To find the strain along [1-100] under uniaxial stress that brings the volume per atom of YScAlN3 (P3m1) to 11.14 Å³ within 0.01 Å³, a series of LDA calculations was run in VASP. Calculations are, however, available only at -2.4, -1.2, 0, +1.2 and +2.4 %, so the answer must be drawn from these settings alone.

The first run, at 0 %, gives 11.00 Å³. +1.2 % is the setting taken next. The reasoning is straightforward: the value is at present too low, and stretching a crystal usually gives it more volume. At +1.2 % the calculation gives 11.07 Å³. Taking the last two results to lie on a straight line gives an estimate of about +2.4 %, and the run is made at the nearest available setting, +2.4 %. It gives 11.14 Å³. With the target met to within the tolerance, nothing further is required.